Using GPAW with PBEsol, we locate the biaxial strain in the (001) plane at which VS2 (Pa-3) reaches a strain normal to the plane of 0.7 % to within 0.1 %. The available settings are limited to -2, -1, +1 and +2 %.

We start at +2 % and obtain -1.3 %. The current value is too low. Since a crystal that is stretched in a plane usually gets thinner across it, the next run uses -1 % and gives 0.7 %. This lies within the tolerance of the target, and the search ends here.